### Which of the crystals that contain oxygen has the wanted density?

Among 10 crystals that contain oxygen, we look for one with a density of 4.5 g/cm³, within 0.1 g/cm³. The density is calculated with vdW-DF3-opt1 using Quantum ESPRESSO 7.5, for one candidate after another.

Each candidate's mean atomic mass is known in advance. The values are as follows.

```
candidate,structure,mean atomic mass (u)
SiO2,Pa-3,20.0
ZrO2,P2_1/c,41.1
BaZrO3,cubic perovskite,55.3
SrHfO3,R-3c,62.8
ZnGaNO,Pmc2_1,41.3
LiAgB2O4,I-4,25.1
BaSnO3,cubic perovskite,60.8
BaNbO3,cubic perovskite,55.6
Ta2PdO6,P4_2/mnm,62.7
SnO2,Pbca,50.2
```

In earlier results for crystals that contain oxygen, the mean atomic mass and the density have mostly risen together, so that a higher mean atomic mass usually means a higher density. We follow this pattern when choosing the next candidate. Our first choice is LiAgB2O4, and its density turns out to be 4.9 g/cm³. Too high. SiO2, with a lower mean atomic mass of 20.0 u, comes next. It yields 4.5 g/cm³. Since the result lies within the tolerance of the target, this is the crystal we were searching for.